I wanted to find the biaxial strain in the (10-10) plane at which CuAuSn2 (P-3m1) has a Fermi velocity of 11.399 ×10⁵ m/s (tolerance 0.010 ×10⁵ m/s), so I ran VASP 6.6.1 with PBEsol at several settings. Runs are possible only at -1.5, 0, +1.5 and +3 %.

At 0 %, the first result was 11.364 ×10⁵ m/s. This was too low. To see which way the value moves, I ran +1.5 % as well and got 11.171 ×10⁵ m/s. This made things worse, so I went the other way, to -1.5 %, and found 11.393 ×10⁵ m/s. This meets the target of 11.399 ×10⁵ m/s within the tolerance, and I ended the search after three runs.